Which of 11 films that contain silicon has an ionisation energy of 8.301 eV, to within 0.200 eV? We calculate the ionisation energy with PBEsol in VASP, one candidate at a time.

Earlier calculations give the following values of mean nearest-neighbour distance for the candidates.

| candidate | crystal structure | film | mean nearest-neighbour distance (Å) |
|---|---|---|---|
| SiO2(100) | P2_1 | 4.4 Å | 1.6333 |
| HfSiC2(11-20) | P6_3mc | 8.4 Å | 1.9080 |
| MgSiN2(110) | I-42d | 8.2 Å | 1.7924 |
| Cu2SiSeS2(010) | Imm2 | 5.5 Å | 2.1716 |
| Mg5Si5Bi2As8(11-20) | – | 10 Å, Bi at the surface | 2.4106 |
| SiPbC2(11-20) | R3m | 10.2 Å | 1.8875 |
| ZrSiO4(110) | – | 9 Å, O at the surface | 1.7210 |
| HfSi2C3(110) | Cmc2_1 | 9.9 Å | 1.8936 |
| MgSiO3(100) | Pnma | 7.4 Å | 1.7799 |
| Mg4SiGe(11-20) | R-3m | 4.5 Å | 2.6829 |
| BeSiAs2(110) | I-42d | 7.5 Å | 2.2507 |

To choose the next candidate, we use a trend seen in earlier results for films that contain silicon: where the mean nearest-neighbour distance is larger, the ionisation energy is mostly lower. First we calculate MgSiN2(110) and find 5.349 eV. Since we are below the target, we choose a crystal with a smaller mean nearest-neighbour distance. SiO2(100), at 1.6333 Å, gives 8.370 eV. This is the crystal we were looking for, and the search ends here after two runs.